We searched for the biaxial strain in the plane normal to [001] at which the energy above the undeformed crystal of CsSnI3 (cubic perovskite) equals 2.3 meV/atom to within 0.4 meV/atom. All runs used LDA as implemented in the unnamed plane-wave code. The calculations are limited to +0.6, +1.2, +1.8 and +2.4 %.

The first run, at +2.4 %, gave 8.2 meV/atom.

So far the result is too high. It is known that the energy rises as the crystal is deformed further. The search therefore moves to +1.8 %. There the value is 4.7 meV/atom.

The last change moved toward the target but fell short. A run further on, at +1.2 %, gave 2.1 meV/atom.

This lies within the tolerance of the target value. No further runs are needed.